### Search among crystals of two elements for a set maximum zone-centre phonon frequency without LO shift

This entry records a search among 9 crystals of two elements for one with a maximum zone-centre phonon frequency without LO shift of 145 cm⁻¹, within 20 cm⁻¹. Candidates are calculated one after another with r2SCAN+D4, using the unnamed plane-wave code.

Previously calculated values of the volume per atom are as follows for each candidate.

| candidate | structure | volume per atom (Å³) |
|---|---|---|
| GaSe | Pnnm | 25.768 |
| CaF2 | fluorite | 13.334 |
| ZnS | zinc blende | 19.357 |
| AcBr3 | P6_3/m | 33.341 |
| SiS2 | Ibam | 24.607 |
| GaN | P6_3/mmc | 11.072 |
| AlSe | Pnnm | 26.248 |
| AcCl3 | P6_3/m | 28.594 |
| AlAs | zinc blende | 22.661 |

Candidates are picked using a trend seen in earlier results for crystals of two elements, where a larger volume per atom mostly goes with a lower maximum zone-centre phonon frequency without LO shift.

1. The first calculation, for GaSe, gives a maximum zone-centre phonon frequency without LO shift of 303 cm⁻¹.
2. The value is above the target. The next candidate has a larger volume per atom: AcBr3, at 33.341 Å³, which gives 155 cm⁻¹.

The target is met by AcBr3, at 155 cm⁻¹, after two runs.